The runs below seek the pressure at which ZnSiBiP (R3m) has a density of 5.636 g/cm³, within 0.010 g/cm³. All of them were carried out with AM05 in SIESTA. Calculations in this data set can be run only at 0, 0.5, 1, 1.5 and 2 GPa, and no intermediate settings are available.

A first calculation at 1.5 GPa returns 5.812 g/cm³.

The value so far was too high, and since pressure raises the density, the search moved to 0.5 GPa, which gave 5.697 g/cm³.

According to a linear estimate based on the last two runs, the target is reached at about -0.03 GPa. The nearest available setting is 0 GPa, where the result is 5.640 g/cm³.

This is within the tolerance of the target, so the search ended here after three runs.